Finding the biaxial strain in the (010) plane that gives AlGaSbP (Pmm2) a target density

Here I determine, with r2SCAN calculations in the unnamed code, the biaxial strain in the (010) plane at which AlGaSbP (Pmm2) has a density of 4.166 g/cm³ within 0.010 g/cm³. My calculations cover -2, -1, 0, +1 and +2 % and nothing else.

At +2 %, the first result is 4.102 g/cm³. Because stretching a crystal usually lowers its density and the current value is too low, the next setting to try is 0 %. It gives 4.227 g/cm³. A linear estimate gives about +1.0 %. The nearest setting to that is +1 %, where the result is 4.165 g/cm³. It meets the target of 4.166 g/cm³ within the tolerance, so I made no further runs.